## Finding the biaxial strain in the (001) plane that gives MgGeN2 (Pna2_1) a chosen band gap

For MgGeN2 (Pna2_1), the band gap is to be brought to 3.70 eV within 0.01 eV by choosing the biaxial strain in the (001) plane. Runs use r2SCAN+rVV10 in VASP 6.6.1. The structures used here were relaxed in advance at the LDA level. Calculations are limited to -3, -2, -1 and 0 %.

At 0 %, the first calculation gives 3.49 eV.

The first run used the setting at one end of the range, and its value was too low. Only settings on one side remain, so -1 % is next. It gives 3.64 eV.

That moved towards the target without reaching it, so the next run goes further, to -2 %. It gives 3.68 eV.

Closer, but not there yet. Going on to -3 % gives 3.70 eV.

This is close enough, and the search ends.

The runs so far, listed in the order in which they were carried out.

| strain (%) | band gap (eV) |
|---|---|
| 0 | 3.49 |
| -1 | 3.64 |
| -2 | 3.68 |
| -3 | 3.70 |